## Finding the biaxial strain in the (111) plane that gives AlN (rock salt) the wanted mean nearest-neighbour distance

The question here is at which biaxial strain in the (111) plane the mean nearest-neighbour distance of AlN (rock salt) reaches 2.0703 Å, within 0.0020 Å. I answer it with calculations using MEAM in LAMMPS. The calculations can be set up at -2, -1, 0, +1 and +2 %, and at no other settings.

The first run, at 0 %, gives 2.0456 Å.

The value so far is too low. Since stretching a crystal usually moves its atoms apart, the next run moves to +2 %, which gives 2.0689 Å. This lies within the tolerance of the target, so the search ends here.